**Search over pressure for a wanted lattice parameter a of NaCl (rock salt)**

The aim was to find the pressure at which the lattice parameter a of NaCl (rock salt) reached 5.35 Å, within 0.02 Å. Calculations with PBEsol in Quantum ESPRESSO were used to answer this. Calculations could be carried out only at 0, 2, 4 and 6 GPa.

The search began at 6 GPa, which gave 5.32 Å.

Because pressure usually shortens the lattice parameters, a result that was too low indicated which side to search next. The workflow ran 4 GPa and obtained 5.40 Å. Between the neighbouring settings 4 GPa and 6 GPa the result crossed the target of 5.35 Å, but neither setting gave a value within the tolerance, so no setting was found. The closest was 6 GPa at 5.32 Å. On a straight line between the two results, the target was reached at about 5.3 GPa.